We have 16 vanadium-doped crystals that contain oxygen, and we want to find one with a substitution energy of 3.530 eV, within 0.300 eV. The substitution energy is calculated with PBEsol in the unnamed code, one candidate at a time. For each candidate, the distance to the site's neighbours is already known from earlier calculations. The table that follows lists them.

```
candidate   crystal structure                     defect  mean distance to neighbours (Å)
Sr2RuSnO6                I4/m  V-doped, cell of 40 atoms                            1.912
BaZrO3                 I4/mcm  V-doped, cell of 40 atoms                            1.978
HfTi2WO8                 Pmm2  V-doped, cell of 24 atoms                            1.926
HfSn3O8                  C222  V-doped, cell of 48 atoms                            1.956
Ge2SnO6                  C2/c  V-doped, cell of 36 atoms                            1.949
Zr2HfTiO8               I-42m  V-doped, cell of 60 atoms                            2.091
LiNbO2               P6_3/mmc  V-doped, cell of 32 atoms                            2.066
BaSrZrTiO6             P4_2/m  V-doped, cell of 40 atoms                            1.959
SrTiGeO5               P2_1/c  V-doped, cell of 32 atoms                            1.752
Si2N2O                 Cmc2_1  V-doped, cell of 40 atoms                            1.829
BaSrTi2O6                 R3m  V-doped, cell of 40 atoms                            1.925
Nb2O5                    C2/c  V-doped, cell of 28 atoms                            1.921
K3NaSe2O8               P-3m1  V-doped, cell of 42 atoms                            1.707
HfTi3O8                  C222  V-doped, cell of 36 atoms                            1.940
WMoO6                    P4cc  V-doped, cell of 32 atoms                            1.823
Na2MoO4                spinel  V-doped, cell of 56 atoms                            1.716
```

Let us use what is already known about vanadium-doped crystals that contain oxygen. For these crystals, earlier results show that a larger distance to the site's neighbours mostly comes with a higher substitution energy, and this helps us decide which candidate to try. To begin, we calculate V-doped SrTiGeO5 and obtain a substitution energy of -1.616 eV. Too low. So the next pick has a larger distance to the site's neighbours. V-doped BaSrZrTiO6, with 1.959 Å, gives 3.091 eV. From a straight line through the two most recent results, we aim for a distance to the site's neighbours of about 1.978 Å. The nearest candidate left is V-doped BaZrO3, at 1.978 Å, and the calculation gives 3.498 eV. That is within the tolerance, which means we have found the crystal we wanted.